MoSeS (R3m): which pressure gives a minimum direct gap of 1.796 eV, to within 0.004 eV? Calculations with LDA in CP2K 2026.2 should answer this. We are restricted to 0, 1, 2, 3 and 4 GPa. Any other setting cannot be run.

The first calculation, at 2 GPa, comes out at 1.777 eV. Result below target, direction not yet known. A further run at 3 GPa gives 1.798 eV.

That meets the target of 1.796 eV within tolerance. No further runs needed. For exactly 1.796 eV, interpolation between the runs gives a setting of about 2.90 GPa.